Search over biaxial strain in the (001) plane for a target density of Si16Ge2SnPb (Pm)

At which biaxial strain in the (001) plane does the density of Si16Ge2SnPb (Pm) reach 3.43 g/cm³, within 0.01 g/cm³? PET-OMat-S calculations in UPET are used to find out. The accessible settings are limited to 0, +1.5, +3 and +4.5 %.

We start at +4.5 % and obtain 3.21 g/cm³. Because stretching a crystal usually lowers its density, a value that is too low points to +1.5 % as the next setting. That run gives 3.36 g/cm³. A straight line through the last two results puts the target near +0.1 %. We run the nearest available setting, 0 %, and get 3.44 g/cm³. With the result this close to 3.43 g/cm³, within the tolerance, no further runs are needed. The search took three runs.